### Searching among crystals of three elements for a given formation energy

The search concerns 11 crystals of three elements, and the goal is a formation energy of −1.1225 eV/atom, within 0.0900 eV/atom. With PBEsol in Quantum ESPRESSO, the candidates are calculated one at a time. For every candidate the mean nearest-neighbour distance is already known from earlier calculations. The table below collects these values.

```
candidate                  mean nearest-neighbour distance (Å)
InFeO3 (cubic perovskite)                                 2.02
MgWN2 (P6_3/mmc)                                          2.13
CsSrH3 (cubic perovskite)                                 2.60
V6FeAu (Pm-3)                                             2.34
NbAg3Se4 (P-43m)                                          2.52
ZrVC2 (P4/mmm)                                            2.19
Ti3Cu7Mo3 (R3m)                                           2.48
TiZnO3 (R-3)                                              1.90
TiWTe8 (P422)                                             2.82
TiNiSn (half-Heusler)                                     2.54
HfTa2O6 (P-3m1)                                           2.12
```

Earlier results for crystals of three elements show that those with a larger mean nearest-neighbour distance mostly have a higher formation energy. This trend guides the choice of candidates.

A first calculation, for V6FeAu, yields a formation energy of −0.1344 eV/atom. Above the target as it is, this result calls for a crystal with a smaller mean nearest-neighbour distance. The choice falls on InFeO3, with 2.02 Å, which gives −1.1139 eV/atom. Since this falls within the tolerance, the search is complete and this crystal is the answer.